The question for In2AsP (P-4m2) is at which biaxial strain in the (001) plane its density reaches 5.25 g/cm³, within 0.01 g/cm³. I am answering it with LDA calculations in VASP 6.6.1. My runs are restricted to -1, 0, +1 and +2 %.

I started at 0 %, which gives 5.34 g/cm³.

The value so far was too high. Since stretching a crystal usually lowers its density, I moved to +2 %, on the side this points to, and obtained 5.25 g/cm³. Since this is within the tolerance, no further runs were needed.